Selecting from films that contain oxygen by ionisation energy

Using PBE0 in the unnamed plane-wave code, the ionisation energy is calculated for candidates from 11 films that contain oxygen in turn until one lies within 0.1 eV of 5.8 eV. The crystal structures were relaxed with PBE before these calculations.

The band gap of each candidate is known from earlier calculations and is listed below.

\begin{tabular}{lrrr}
\hline
candidate & crystal structure & film & band gap (eV) \\
\hline
ZnCd3O4(010) & C2/m & 4.9 Å & 1.665 \\
Mg2CdO3(10-10) & P-3m1 & 10.8 Å & 1.447 \\
ScPO4(100) & I-4 & 5.7 Å & 7.338 \\
MgGeO3(001) & C2/m & 22.9 Å & 3.792 \\
Sr2TiSnO6(100) & I4/m & 8.5 Å & 4.595 \\
ScAl2InO6(010) & P2\_1/c & 7.7 Å & 3.821 \\
V2Cd2O7(110) & C2/m & 16.6 Å & 4.798 \\
MgCoO2(100) & Pmn2\_1 & 9.8 Å & 3.719 \\
ZrTi3O8(010) & Cmmm & 10.0 Å & 3.762 \\
SrCaTi2O6(100) & I-42m & 10.9 Å & 4.854 \\
MgAlInO4(11-20) & R3m & 8.3 Å & 3.994 \\
\hline
\end{tabular}

For films that contain oxygen, earlier results link a larger band gap with a higher ionisation energy in most cases. Candidates are picked on that basis.

ScPO4(100) is calculated first and gives 9.4 eV.

To bring the value down, MgCoO2(100) is calculated next, with a smaller band gap of 3.719 eV. It yields 6.1 eV.

Since the value is above the target, a crystal with a smaller band gap is chosen next. This is ZnCd3O4(010) (1.665 eV), which gives 5.8 eV.

The result matches the target of 5.8 eV within the tolerance, so this crystal is the one sought.